The task is to find, among 13 crystals that contain silicon, one whose density is 2.4 g/cm³ within 0.4 g/cm³. The density comes from rSCAN calculations in VASP, run for one candidate at a time.

Here is the mean atomic mass for all candidates, which was known beforehand.

```
candidate         structure  mean atomic mass (u)
RuSi2              fluorite                    52
PdPtSi                I-4m2                   110
HfV3Si8                Amm2                    46
ZrTi2TaSi8             Pmm2                    49
CoNi2PtSi2Ge2            Pm                    72
WSi2                 I4/mmm                    80
TiSiO4               Cmc2_1                    23
TiSiC2                  R3m                    25
Ta2NbSi6               C222                    69
HfPtSi         half-Heusler                   134
ScRe2SiC               Cmcm                    91
Ni3PtSi4             Cmc2_1                    60
RuSi              CsCl type                    65
```

The choice follows a trend seen in earlier results for crystals that contain silicon: those with a higher mean atomic mass mostly have a higher density as well.

The search begins with ScRe2SiC, which gives 10.2 g/cm³. That is too high, so the next pick has a lower mean atomic mass: TiSiO4, with 23 u. It gives 1.9 g/cm³. Linearly, the last two results point to a mean atomic mass near 27 u. The next candidate is TiSiC2, whose mean atomic mass of 25 u is nearest, and it gives 3.6 g/cm³. No hit this time. The computed values point to a mean atomic mass between 23 u and 25 u for the crystal we are after, and no remaining candidate sits in that range. TiSiO4 came closest with 1.9 g/cm³.